Locating a target formation energy among crystals of the NiAs type that contain nitrogen

A formation energy of 0.299 eV/atom, within 0.070 eV/atom, is sought among 9 crystals of the NiAs type that contain nitrogen, calculating the candidates one by one with PBEsol in VASP.

The table below lists the mean nearest-neighbour distance of every candidate, taken from earlier calculations.

```
candidate  mean nearest-neighbour distance (Å)
VN                                       2.049
ScN                                      2.264
CrN                                      1.998
GdN                                      2.480
TcN                                      2.133
YN                                       2.449
GaN                                      2.129
InN                                      2.349
BN                                       1.749
```

Since earlier results for crystals of the NiAs type that contain nitrogen mostly pair a larger mean nearest-neighbour distance with a lower formation energy, the search is steered accordingly.

The search starts with VN, which gives -1.290 eV/atom.

This result is too low, so a crystal with a smaller mean nearest-neighbour distance is taken next: BN, with a mean nearest-neighbour distance of 1.749 Å. It gives 0.313 eV/atom.

The result meets the target of 0.299 eV/atom within the tolerance, so this is the crystal sought.